Screening crystals of four elements for a target maximum atomic spin moment

Search among 9 crystals of four elements for a maximum atomic spin moment of 3.908 μB (tolerance 0.100 μB). Each candidate run separately, LDA in CP2K. Crystal structures were relaxed with PBEsol before these calculations.

Earlier calculations give the following density of states near the Fermi level for the candidates.

```
candidate,structure,DOS within 0.2 eV of the Fermi level (states/eV per atom)
Cs2MnAgF6,Fm-3m,0.228
Y2Ti2S3O3,P-4m2,0.630
CaCoNiGe2,I-4m2,0.636
KMnCu3S4,P-43m,0.553
ZnCr4SnC2,P-6m2,0.878
La2FeP2Se,P-6m2,0.635
KTiPBr,R3m,0.538
LaCrAsO,P4/nmm,0.340
TiAl4Ag2Mo,P4/mmm,0.662
```

The choice of candidates relies on earlier results for crystals of four elements, in which a higher density of states near the Fermi level has mostly come with a smaller maximum atomic spin moment.

The first candidate, KTiPBr, gives 1.009 μB. Below target, so lower density of states near the Fermi level next: Cs2MnAgF6, density of states near the Fermi level 0.228 states/eV per atom, gives 3.916 μB. That meets the target of 3.908 μB, so this crystal is the one looked for. Stopped after two runs.